# Screening crystals that contain silicon for a target density

We have 15 crystals that contain silicon and want the one with a density of 6.30 g/cm³, allowing 0.40 g/cm³. The density is calculated with PET-OMat-S in UPET for one candidate at a time. The table below lists the mean atomic mass of each candidate, which is already known.

```json
[
  {"candidate": "HfTa2SiC2", "structure": "P3m1", "mean atomic mass (u)": 98.75},
  {"candidate": "Si5PbC6", "structure": "P3m1", "mean atomic mass (u)": 34.97},
  {"candidate": "Ti2TaSiC2", "structure": "P-6m2", "mean atomic mass (u)": 54.80},
  {"candidate": "Ni7RuSi8", "structure": "Cm", "mean atomic mass (u)": 46.04},
  {"candidate": "NbCoSi", "structure": "P-62m", "mean atomic mass (u)": 59.97},
  {"candidate": "CoPdSi", "structure": "half-Heusler", "mean atomic mass (u)": 64.48},
  {"candidate": "ZrTi3Si4", "structure": "Pmmm", "mean atomic mass (u)": 43.40},
  {"candidate": "PdPt3Si4", "structure": "Pm", "mean atomic mass (u)": 100.50},
  {"candidate": "Ti2Si3C5", "structure": "R3m", "mean atomic mass (u)": 24.00},
  {"candidate": "PdPt3Si4", "structure": "Cc", "mean atomic mass (u)": 100.50},
  {"candidate": "Hf2SiPb", "structure": "Pmn2_1", "mean atomic mass (u)": 148.07},
  {"candidate": "Si7C", "structure": "R3m", "mean atomic mass (u)": 26.08},
  {"candidate": "Na9Si4", "structure": "P6_3/mmc", "mean atomic mass (u)": 24.56},
  {"candidate": "Ni2PtRuSi4", "structure": "Pm", "mean atomic mass (u)": 65.73},
  {"candidate": "WMoSi2Ge2", "structure": "Cmm2", "mean atomic mass (u)": 80.20}
]
```

Among crystals that contain silicon, earlier results show the density mostly rising with the mean atomic mass: a higher mean atomic mass usually means a higher density. This guides the search.

1. Our first run is for PdPt3Si4 (Pm), which gives 10.93 g/cm³.
2. The result is above the target. We therefore pick a crystal with a lower mean atomic mass, Ti2TaSiC2 (54.80 u), and get 7.34 g/cm³.
3. From a linear estimate based on the last two runs, the target should lie at a mean atomic mass near 41.56 u. The closest candidate left is ZrTi3Si4, with 43.40 u. Its result is 4.64 g/cm³.
4. A linear estimate gives a mean atomic mass of about 50.41 u for the target. The nearest remaining candidate is Ni7RuSi8 (46.04 u), which gives 6.18 g/cm³.

That is close enough to the target of 6.30 g/cm³, so the search ends with this crystal after four runs.